## Al4AsP3 (P-4m2): minimum direct gap against biaxial strain in the (001) plane

Aim: find the biaxial strain in the (001) plane at which Al4AsP3 (P-4m2) has a minimum direct gap of 1.21 eV, within 0.01 eV, using LDA+SOC in GPAW. All crystal structures had been relaxed with another method, PBE, before these runs. Runs are possible only at 0, +0.75, +1.5 and +2.25 %.

The first run, at 0 %, gives 1.35 eV.
Because the first run already sits at the end of the available range and its result is too high, the search continues on the one remaining side with +1.5 %, which yields 1.27 eV.
Drawing a straight line through the last two results puts the target near +2.62 %. The closest available setting is +2.25 %, which gives 1.21 eV.
With this result inside the tolerance, the search is complete.